This entry searches 8 crystals that contain silicon for an effective hole mass of 1.62 mₑ within 0.06 mₑ, calculating one candidate at a time by GLLB-SC in GPAW. Before these calculations I relaxed the crystal structures with a different method, r2SCAN. The following table collects the minimum direct gaps of the candidates, taken from earlier calculations.

| candidate | structure | minimum direct gap (eV) |
|---|---|---|
| TiSiO4 | P-3m1 | 5.621 |
| Si5Ge | Pmma | 1.115 |
| HfSiC2 | R3m | 2.492 |
| Si5Sn | P3m1 | 0.819 |
| SiSe2 | P6_222 | 2.043 |
| ZrSi2GeO8 | C2/m | 5.883 |
| Si5Sn | Imm2 | 0.912 |
| SiGe3O8 | C2/m | 4.457 |

Earlier results for crystals that contain silicon show that those with a larger minimum direct gap mostly have a larger effective hole mass, and I use this to guide the choice. SiSe2 comes first and gives 0.94 mₑ. The value falls short of the target. Next comes TiSiO4, with a larger minimum direct gap of 5.621 eV, and it gives 1.60 mₑ. This crystal fits 1.62 mₑ, and it ends the search after two runs.